We look for the biaxial strain in the (100) plane that brings the density of Sn8Te7S (Pmmm) to 6.55 g/cm³, within 0.01 g/cm³, calculating each setting with PBEsol in VASP. The settings available for the runs are -3, -2, -1 and 0 %, and no others.

At 0 %, the first result is 6.47 g/cm³.

Because stretching a crystal usually lowers its density and the current value is too low, the next setting to try is −1 %. This yields 6.55 g/cm³. The result matches the target within the tolerance, so we stop here.